Finding the biaxial strain in the (001) plane at which MgCdCu4Si2Se8 (Pm) reaches a chosen minimum direct gap

The question here is at which biaxial strain in the (001) plane the minimum direct gap of MgCdCu4Si2Se8 (Pm) reaches 0.603 eV, within 0.009 eV. Calculations with PBEsol in Quantum ESPRESSO answer it. Since the calculations can only be done at -2, -1, 0, +1 and +2 %, the question really comes down to which of these settings gets closest.

A first run at 0 % gives 0.562 eV. That lies below the target, and from one run there is no way to know the right direction. So I checked -1 %, and it gives 0.604 eV. That is within the tolerance, so the search stops here. By interpolation between the runs, the setting for exactly 0.603 eV is about -0.98 %.